Search over strain along [100] under uniaxial stress for a target band gap in B3PN2 (Imm2)

For B3PN2 (Imm2), the goal is a band gap of 0.788 eV within 0.020 eV, and the strain along [100] under uniaxial stress that gives it is sought through r2SCAN calculations in GPAW. Only the settings -1.6, -0.8, 0, +0.8 and +1.6 % were available for the runs.

At 0 %, the first run yields 1.036 eV. The result lies above the target. To find out which way to move, the next run is made at +1.6 %, which gives 1.218 eV.

Linear estimation from the last two runs gives about -2.18 %. At -1.6 %, the closest setting available, the result is 0.790 eV. Here the target of 0.788 eV is met within the tolerance, after three runs in total.